At which strain along [001] under uniaxial stress does the mean nearest-neighbour distance of Ni3PdSi4 (Pm) reach 2.295 Å, within 0.001 Å? We answer this with PBEsol calculations in VASP 6.6.1. The calculations can be set up for the following settings and no others: -2, -1, 0, +1 and +2 %.

The first run, at +1 %, gives 2.301 Å. It is known that stretching a crystal usually moves its atoms apart. The value so far is too high, so the next run uses 0 %, with a result of 2.298 Å. A straight line through the last two runs reaches the target at about −1.0 %. The nearest available setting is −1 %, which gives 2.295 Å. The deviation from the target of 2.295 Å is within the tolerance, so no further runs are needed.